Which of these 10 crystals with the zinc-blende structure has a band gap of 2.124 eV, to within 0.100 eV? We find out by calculating candidates one after another with HSE06 in VASP. We did not relax the structures in this step. That had already been done with PBE.

Each candidate's mean atomic mass is known beforehand and is listed here.

| candidate | mean atomic mass (u) |
|---|---|
| TiGe | 60.2 |
| MgS | 28.2 |
| BP | 20.9 |
| MgO | 20.2 |
| SiC | 20.0 |
| HgSe | 139.8 |
| AlSb | 74.4 |
| CdS | 72.2 |
| YN | 51.5 |
| PbTe | 167.4 |

The choice is guided by earlier results for crystals with the zinc-blende structure, where a higher mean atomic mass usually came with a smaller band gap.

Starting with SiC, we get a band gap of 2.280 eV.

Too high. Next is MgS, whose mean atomic mass is higher at 28.2 u, and it gives 4.443 eV.

The result for MgS moved away from the target, against the rule of thumb, so mean atomic mass is clearly not the whole story. We carry on. Since the value is too high, we try AlSb, which has a higher mean atomic mass of 74.4 u. Result: 1.900 eV.

Linear estimate from the last two results: a mean atomic mass of about 70.3 u. Among the candidates left, CdS is closest (72.2 u) and gives 2.059 eV.

This crystal fits the requirement, which wraps up the search after four runs.